Runs with PET-OMat-S in UPET are used to locate the thickness of a film with (11-20) faces at which the mean nearest-neighbour distance of AlInP2 (P3m1) equals 2.4121 Å, within 0.0008 Å. Only the following settings are open for runs: 6, 10, 14 and 18 Å.

Run 1, at 18 Å, gives 2.4162 Å. The starting setting was the end of the available range, and its value was too high. The search can move in one direction only. Next: 10 Å, giving 2.4077 Å. The target lies between the results at 10 Å and 18 Å. Next run at 14 Å, between them: 2.4123 Å. The target was 2.4121 Å, and this result is within tolerance. Done.